At what strain along [001] under uniaxial stress does the density of LuAuSn (half-Heusler) reach 11.055 g/cm³, to within 0.006 g/cm³? We answer this with calculations using PBE in SIESTA 5.4.2. In this exercise the calculations can be carried out only at the settings -1.6, -0.8, 0, +0.8 and +1.6 %, so the answer must be chosen from among these values.

The first run, at +1.6 %, gives 10.940 g/cm³. So far the value is too low. Since stretching a crystal usually lowers its density, the next setting should lie on the side that corrects this, and we therefore try +0.8 %, which gives 10.970 g/cm³. A linear estimate from the last two points puts the target at roughly −1.47 %, so the next run is at −1.6 %, the nearest setting we can use. It yields 11.051 g/cm³. Since this is close enough to the target of 11.055 g/cm³, no further runs are needed.